Candidates among crystals of three elements for a chosen volume per atom

Among 12 crystals of three elements, one with a volume per atom of 20.74 Å³ (tolerance 0.70 Å³) is sought. The volume per atom is calculated candidate by candidate using PBE in Quantum ESPRESSO.

Each candidate's mean atomic mass is available beforehand and is given in the table.

```json
[
  {"candidate": "TaCuN2", "structure": "R-3m", "mean atomic mass (u)": 68},
  {"candidate": "AuPd2Bi", "structure": "Heusler", "mean atomic mass (u)": 155},
  {"candidate": "Y2HfO5", "structure": "Cmcm", "mean atomic mass (u)": 55},
  {"candidate": "Hg2SeS", "structure": "P-4m2", "mean atomic mass (u)": 128},
  {"candidate": "Ga2PN", "structure": "P-4m2", "mean atomic mass (u)": 46},
  {"candidate": "SnPbO2", "structure": "Imma", "mean atomic mass (u)": 89},
  {"candidate": "PdPtBr8", "structure": "Imm2", "mean atomic mass (u)": 94},
  {"candidate": "GeSnPb2", "structure": "P3m1", "mean atomic mass (u)": 151},
  {"candidate": "ZrTaC2", "structure": "P4/mmm", "mean atomic mass (u)": 74},
  {"candidate": "Na6Sn2S7", "structure": "C2/c", "mean atomic mass (u)": 40},
  {"candidate": "TiRuO4", "structure": "Cmmm", "mean atomic mass (u)": 35},
  {"candidate": "Al5GaN6", "structure": "P31m", "mean atomic mass (u)": 24}
]
```

Among crystals of three elements, a higher mean atomic mass has mostly gone with a larger volume per atom in earlier results. The search uses this to pick the next candidate.

The first candidate is Al5GaN6, with a volume per atom of 10.83 Å³.

As the result is too low, the search moves to a higher mean atomic mass, choosing ZrTaC2 (74 u). This gives 12.01 Å³.

The result falls short of the target, so a crystal with a higher mean atomic mass is needed. PdPtBr8, with 94 u, gives 28.56 Å³.

On a linear estimate, the target corresponds to a mean atomic mass near 85 u. Among the remaining crystals SnPbO2 is closest, at 89 u, and its result is 20.79 Å³.

This is the crystal being sought, so the search ends here.